Aim: to find which of 11 crystals of space group Pm has a shear modulus of 26.35 GPa, within 2.00 GPa. The shear modulus is calculated with SevenNet-l3i5 in SevenNet 0.13.0, one candidate at a time. The volume per atom of each candidate is known from earlier calculations and is listed below.

| candidate | volume per atom (Å³) |
|---|---|
| TaNbIr4Mo2Si4 | 14.76 |
| NiRu3Si3Ge | 13.75 |
| Ru4Si3Ge | 14.21 |
| Al2Ga3InN6 | 12.03 |
| CoPtIr2Si4 | 14.14 |
| Mg3Zn4CdO8 | 12.88 |
| MgZn2Al2Si3N8 | 10.70 |
| Ni3PdSi2Ge2 | 13.66 |
| Hf4Cr2C3N3 | 11.37 |
| SrZrSnPbO6 | 14.60 |
| Zn7HgSeS7 | 21.48 |

The choice is guided by earlier results for crystals of space group Pm: in most of them, a larger volume per atom is accompanied by a lower shear modulus. The search starts with NiRu3Si3Ge, which gives 66.01 GPa. This is too high, so a crystal with a larger volume per atom is taken next: TaNbIr4Mo2Si4, with 14.76 Å³. It gives 61.00 GPa. Since the value lies above the target, Zn7HgSeS7 is chosen for its larger volume per atom of 21.48 Å³. Its result is 25.17 GPa. This crystal is therefore the one sought, and no further candidates are examined.